Out of 16 crystals of space group C2/m, the aim was to find one with a maximum zone-centre phonon frequency without LO shift of 282.2 cm⁻¹, allowing 4.0 cm⁻¹. Candidates were calculated one after another with EAM in LAMMPS 22 Jul 2025.

The table below listed the candidates with their mean atomic mass, which was known before the search began.

```
candidate  mean atomic mass (u)
Fe9CoPt2                  79.31
Co3Cu                     60.09
Ni4Pt                     85.97
AgAu3Pd2                 151.94
Co2NiPt                   92.91
Al2Cu2Pt                  75.23
NiCu2Pt                   95.22
Fe5CoNi4                  57.29
Co2Cu                     60.47
Ag3W5                    155.35
TaW4                     183.26
Cu5Pt                     85.47
Ta4Co7Cu                  99.99
Fe2PdPt                  103.30
Co3Pd4                    86.07
TiW4                     156.65
```

Earlier data on crystals of space group C2/m showed a higher mean atomic mass mostly paired with a lower maximum zone-centre phonon frequency without LO shift. The next candidate was chosen with this in mind.

The search started with Fe2PdPt. Its maximum zone-centre phonon frequency without LO shift was 250.2 cm⁻¹. Since the value was below the target, the search moved to a lower mean atomic mass with Fe9CoPt2, at 79.31 u, which gave 323.1 cm⁻¹. From the last two results, a linear estimate gave a mean atomic mass of about 92.77 u. Of those not yet calculated, Co2NiPt was nearest at 92.91 u. It gave 289.3 cm⁻¹. Drawing a straight line through the last two results, we estimated that the target lay at a mean atomic mass of about 95.77 u. The closest remaining candidate was NiCu2Pt (95.22 u), which gave 284.7 cm⁻¹. With the value inside the tolerance around the target of 282.2 cm⁻¹, this crystal was the answer, found after four runs.